Screening of aluminium interstitials in crystals that contain arsenic by defect formation energy

Among 8 aluminium interstitials in crystals that contain arsenic, a crystal with a defect formation energy within 0.05 eV of 3.04 eV is sought. Each candidate is calculated in turn with PBEsol, using GPAW 26.7.0. For each candidate, the maximum shift of a host atom from earlier calculations is given in the table.

```
candidate,crystal structure,defect,max. shift of a host atom (Å)
GaAlAs2,P3m1,"Al interstitial, −0.8% biaxial strain in the (0001) plane, cell of 37 atoms",2.521
Al2GaAs3,Imm2,"Al interstitial, cell of 31 atoms",0.330
Al4GaAs5,Imm2,"Al interstitial, cell of 31 atoms",0.374
AlGaSbAs,R3m,"Al interstitial, cell of 29 atoms",2.443
Al3AsP2,C222,"Al interstitial, cell of 25 atoms",0.234
Al3SbAs2,P3m1,"Al interstitial, cell of 25 atoms",0.160
AlInAs2,P-4m2,"Al interstitial, +2.4% biaxial strain in the (001) plane, cell of 33 atoms",0.123
AlAs,wurtzite,"Al interstitial, cell of 49 atoms",0.103
```

Earlier results for aluminium interstitials in crystals that contain arsenic show that those with a larger maximum shift of a host atom mostly have a lower defect formation energy. This trend guides the choice of candidates. The first candidate is the Al interstitial in Al3AsP2, with a defect formation energy of 3.16 eV. This lies above the target. With its larger maximum shift of a host atom of 0.374 Å, the Al interstitial in Al4GaAs5 is calculated next and gives 3.06 eV. This result lies within the tolerance, so this crystal is the one looked for.